In this section, the strain along [1-100] under uniaxial stress was sought at which the density of ScGe2SbSe5 (P3m1) reached 5.71 g/cm³ to within 0.01 g/cm³. The runs were made with LDA in SIESTA 5.4.2. Only the settings -3, -1.5, 0, +1.5 and +3 % were open to calculation.

The search began at 0 %, where the value came out at 5.67 g/cm³. The current result was too low. As stretching a crystal usually lowers its density, the setting was moved to −1.5 %, where the value came out at 5.71 g/cm³. With this value inside the tolerance, the search was complete after two runs.